This part of the data set asks at which biaxial strain in the (0001) plane the density of ZnS (wurtzite) reaches 4.017 g/cm³, within 0.009 g/cm³. The answer comes from calculations with r2SCAN in VASP. The data set contains runs for -1, 0, +1 and +2 %, and for no other settings.

At 0 %, the first calculation gives 4.135 g/cm³.

The current value is too high, and stretching a crystal usually lowers its density. The search therefore moves to +1 %, which gives 4.079 g/cm³.

The last two runs define a straight line that meets the target at about +2.1 %. The nearest setting available is +2 %, where the calculation gives 4.021 g/cm³.

This meets the target of 4.017 g/cm³ within the tolerance. The search took three runs in total.